Minimum direct gap of GaP (zinc blende) as a function of biaxial strain in the (001) plane

Aim: find the biaxial strain in the (001) plane at which GaP (zinc blende) has a minimum direct gap of 1.885 eV, within 0.020 eV. Method: PBEsol, run in VASP 6.6.1. Calculations are limited to -2.4, -1.2, 0, +1.2 and +2.4 %.

First run at +2.4 %: the result is 1.439 eV. 0 % comes next and gives 1.820 eV. The opening run, made at the end of the range, came out too low, which left only one direction to search. The last step went the right way but not far enough. Next is -1.2 %, which gives 1.883 eV. That meets the target of 1.885 eV within the tolerance, so no further runs are needed.

For reference, the runs above in the order they were made.

| strain (%) | minimum direct gap (eV) |
|---|---|
| 2.4 | 1.439 |
| 0 | 1.820 |
| -1.2 | 1.883 |